**Worked problem: a target band gap among crystals of space group P-3m1**

The task is to find, among 8 crystals of space group P-3m1, one with a band gap of 1.547 eV within 0.040 eV. Each candidate is calculated in turn with PBE+U in Quantum ESPRESSO. All structures come from an earlier relaxation with PBEsol, a different method.

Known in advance is the mean atomic mass of every candidate:

```
candidate  mean atomic mass (u)
AlGaIn2O4                  48.8
Mg4ZnCdO6                  30.9
AlGaCu2O4                  36.0
ScGaCu2O4                  38.2
GaInCu2O4                  47.0
AlGaAg2O4                  47.1
Na2AlGaO4                  25.8
Mg4CdSnO6                  35.4
```

Since earlier results for crystals of space group P-3m1 mostly pair a higher mean atomic mass with a smaller band gap, this trend directs the search.

First comes GaInCu2O4. Its band gap is 0.851 eV. The result lies below the target, so ScGaCu2O4, whose mean atomic mass is lower at 38.2 u, is tried. It gives 1.522 eV. Match found. The search is complete after two runs.